For YScGaAu (P-43m), we seek the pressure at which the lattice parameter a equals 6.922 Å within 0.008 Å, using PET-MAD-S 1.6 calculations in UPET. For reference, the available settings are 0, 1.5, 3 and 6 GPa, and no others.

The first run, at 0 GPa, gives 6.964 Å.

The value so far is too high. Since pressure usually shortens the lattice parameters, the next run moves to 3 GPa, which gives 6.879 Å.

A linear estimate based on the two most recent runs points to about 1.5 GPa. Running at the nearest setting, 1.5 GPa, gives 6.920 Å.

This lies within the tolerance, so the search ends after three runs.